Using PBE in VASP, we look for the share of O replaced by N that brings the maximum gap near the Fermi level of SiO2 (rutile) to 4.975 eV, within 0.090 eV. We can run calculations at 0, 6.25, 12.5 and 25 % and at no other settings.

We start at 25 %, which gives 3.186 eV. With the first run at the end of the available range and its result too low, the search can only move one way. Next is 6.25 %, which gives 3.937 eV.

The result moved towards the target without reaching it, so 0 %, further along, is next. It yields 5.013 eV. That is close enough to the target of 4.975 eV, and the search stops after three runs.